The question is at which biaxial strain in its plane the maximum zone-centre phonon frequency without LO shift of WSeS (single layer) reaches 422.12 cm⁻¹, within 0.80 cm⁻¹. Calculations with GFN1-xTB in tblite answer it. Calculations can be performed at -1.6, -0.8, 0, +0.8 and +1.6 % and at no other setting.

At +0.8 %, the first run gives 418.16 cm⁻¹.

This value is too low. One run does not show which way to go. A second run is therefore made at 0 %. It gives 422.35 cm⁻¹.

This matches the target of 422.12 cm⁻¹ closely enough. The search ends.

An exact 422.12 cm⁻¹ would follow at roughly +0.044 %, by interpolation between runs.